**Finding the thickness of a hydrogen-capped film with (111) faces that gives C (diamond) a chosen band gap**

What thickness of a hydrogen-capped film with (111) faces gives C (diamond) a band gap of 2.63 eV, within 0.01 eV? RPBE+D3 calculations in VASP provide the answer. These calculations use structures previously relaxed with PBE. The choice is limited to 6.2, 10.3, 14.4 and 18.6 Å, since runs are possible only there.

The search starts at 18.6 Å, which gives 2.46 eV.

Too low at the end of the range: the first run leaves only one side to search. Running 10.3 Å next gives 2.62 eV. This meets the target of 2.63 eV within the tolerance after two runs.